At which biaxial strain in the (001) plane does the volume per atom of CoSi (P2_13) reach 10.618 Å³, within 0.010 Å³? Calculations with PBEsol in VASP answer this. Only the settings -0.5, 0, +0.5 and +1 % are available for runs.

The search begins at 0 %, with a result of 10.548 Å³. A value that is too low calls for a change of setting. Since stretching a crystal usually gives it more volume, the change went toward +0.5 %. This gave 10.613 Å³. This is within the tolerance, and the search ends.